Task: find the shear strain between [001] and [110] at which the mean nearest-neighbour distance of ZrRu3C (Pm-3m) reaches 2.1881 Å, within 0.0004 Å. Calculations use PET-OMAD-S in UPET. We can run at 0, +1.5, +3 and +4.5 % and at no other setting.

We begin at 0 % and get 2.1910 Å. The first run used a setting at the end of the range. Its result was too high. Only settings on one side remain. The next run uses +1.5 %. It gives 2.1880 Å. The target was 2.1881 Å. This result is within the tolerance, so the search stops. For reference, interpolation puts exactly 2.1881 Å at about +1.45 %.